Search over share of Sb replaced by As for a target mean nearest-neighbour distance in NbFeSb (half-Heusler)

The target is a mean nearest-neighbour distance of 2.55 Å for NbFeSb (half-Heusler), within 0.01 Å. To find the share of Sb replaced by As that gives it, runs with revTPSS in VASP 6.6.1 were made. At present, runs can be set up at 0, 25, 50, 75 and 100 % only.

The search begins at 100 %, which gives 2.45 Å. A value that is too low, from a first run at an extreme setting, leaves settings on one side only. Next in line was 50 %, which gave 2.50 Å. The last step went the right way but not far enough, so the next run is at 25 %, further on. It gives 2.52 Å.

Right direction, not far enough. Going further, to 0 %, gives 2.56 Å. The target of 2.55 Å is met within the tolerance, and no further runs are needed. For exactly 2.55 Å, interpolation between the runs suggests a setting of about 6.3 %.

Listed in the following table are all runs, in the order they were made.

<table>
<tr><th>share replaced (%)</th><th>mean nearest-neighbour distance (Å)</th></tr>
<tr><td>100</td><td>2.45</td></tr>
<tr><td>50</td><td>2.50</td></tr>
<tr><td>25</td><td>2.52</td></tr>
<tr><td>0</td><td>2.56</td></tr>
</table>